Finding the biaxial strain in the (001) plane that gives MnZnCdS3 (Imm2) the mean nearest-neighbour distance we want

For MnZnCdS3 (Imm2), we look for the biaxial strain in the (001) plane that brings the mean nearest-neighbour distance to 2.3942 Å, within 0.0008 Å. Each run uses PET-OMat-S+D3(BJ) in UPET 0.3.1. The settings we can actually compute are -1.5, -0.75, 0, +0.75 and +1.5 %, and that is the full list.

We start at -1.5 % and get 2.3829 Å. Right now we are too low. Here the physics helps: stretching a crystal usually moves its atoms apart. That points us to -0.75 %, which gives 2.3866 Å. A straight line through the last two runs hits the target at about +0.79 %. The nearest setting we can use is +0.75 %, and it gives 2.3944 Å. This one lands close enough to 2.3942 Å, inside the tolerance, and the search ends.